Which of these 14 crystals of space group Cm has a volume per atom of 20.0 Å³, within 0.8 Å³? I calculated the volume per atom one candidate at a time with PBE in VASP 6.6.1.

Here is the known mean atomic mass for every candidate:

| candidate | mean atomic mass (u) |
|---|---|
| MnAl12Pb16 | 127.4 |
| Si3Ge5 | 55.9 |
| Al2GaInAsP3 | 50.8 |
| Mn16AlGe12 | 61.3 |
| Mg4Te3Se | 69.9 |
| Sc3AlB2N6 | 22.3 |
| Al2GaIn2As4P | 68.4 |
| Cs2Na2Sb2O5 | 57.8 |
| ZrHfTiNi3Sn3 | 94.4 |
| Al6PN5 | 21.9 |
| AlIn4As4P | 81.7 |
| Al8In2Sb5P5 | 60.5 |
| BaCaBi2Sb2 | 139.8 |
| AlGa4Sb5 | 91.5 |

The choice leans on earlier results for crystals of space group Cm, where a higher mean atomic mass has mostly meant a larger volume per atom. First candidate: Al2GaIn2As4P. Its volume per atom comes out at 25.2 Å³. That's too high, so next is a crystal with a lower mean atomic mass: Al2GaInAsP3, at 50.8 u. It gives 22.8 Å³. A linear estimate from the two most recent results suggests a mean atomic mass of approximately 30.3 u. The nearest remaining candidate is Sc3AlB2N6, with 22.3 u, which yields 12.7 Å³. Nothing found after three runs. The goal was 20.0 Å³, and the results point to a mean atomic mass somewhere between 22.3 u and 50.8 u. No candidate left to try sits in that range. The nearest value came from Al2GaInAsP3, with 22.8 Å³.